Calculations with r2SCAN in the unnamed code determine the share of Al replaced by In at which the lattice parameter b of Al2GaAsP2 (Cm) comes to 3.96 Å, within 0.01 Å. Runs are available only at 0, 25, 50, 75 and 100 %.

A first calculation at 50 % yields 4.01 Å.

Too high, but the direction is not yet known, so the next run is at 0 %. It gives 3.92 Å.

A linear estimate from the last two results puts the target near 22 %. The closest setting is 25 %, which gives 3.96 Å.

The value is close enough to the target, so no further run is needed. The search took three runs.